We sought the pressure at which the mean nearest-neighbour distance of Sr2ZnPdSi6 (Cm) reaches 2.5195 Å, within 0.0070 Å, using PBE calculations in ABINIT 10.8.3. Runs are available at 0, 5, 10, 15 and 20 GPa and at no other settings.

The first run, at 0 GPa, gives 2.6301 Å.

The current value is too high. As pressure usually brings the atoms closer together, the appropriate next setting is 10 GPa, and this yields 2.5474 Å.

A straight line through the last two runs reaches the target at about 13.4 GPa. The nearest available setting is 15 GPa, which gives 2.5152 Å.

This meets the target within the tolerance, and the search is therefore complete.

The runs discussed in this section are tabulated below in order of execution.

| pressure (GPa) | mean nearest-neighbour distance (Å) |
|---|---|
| 0 | 2.6301 |
| 10 | 2.5474 |
| 15 | 2.5152 |